# Adjusting biaxial strain in the (0001) plane to reach a target density in InAs (wurtzite)

Goal: find the biaxial strain in the (0001) plane at which the density of InAs (wurtzite) equals 5.574 g/cm³ to within 0.010 g/cm³. Method: GFN1-xTB calculations in tblite 0.8.0. For this question, the set of allowed settings is fixed: -2, -1, 0, +1 and +2 %.

We start at +1 %. The result is 5.537 g/cm³. The next run uses -1 % and gives 5.669 g/cm³. This choice follows from two facts: the value so far is too low, and stretching a crystal usually lowers its density. A straight line through the last two runs reaches the target at about +0.4 %. The nearest available setting is 0 %, and it gives 5.603 g/cm³. No available setting meets the tolerance. The settings 0 % and +1 % are neighbours, and the target of 5.574 g/cm³ falls between their results. Of these, 0 % comes closest, with 5.603 g/cm³. Linear interpolation between them places the target at about +0.4 %.